Goal: find, among 11 crystals of space group Pm-3n, a crystal whose density is 15.6 g/cm³ within 0.5 g/cm³. Calculations use RPBE in VASP, one candidate at a time.

Known mean atomic mass for all candidates:

| candidate | mean atomic mass (u) |
|---|---|
| Ge | 72.6 |
| W | 183.8 |
| Ba | 137.3 |
| Ag | 107.9 |
| Zn | 65.4 |
| Mn | 54.9 |
| Ta3Sb | 166.2 |
| Mg | 24.3 |
| Se | 79.0 |
| Pd | 106.4 |
| Ta | 180.9 |

Earlier results for crystals of space group Pm-3n show that those with a higher mean atomic mass mostly have a higher density. This guides the choice among the candidates. A first calculation on Ba returns 3.2 g/cm³. The result lies below the target, so the search moves to a higher mean atomic mass. W, at 183.8 u, gives 18.4 g/cm³. The linear estimate from the last two results is a mean atomic mass of about 175.2 u. Of the crystals left, Ta, at 180.9 u, is nearest, and it gives 15.8 g/cm³. That matches the target within tolerance, and the search ends with this crystal.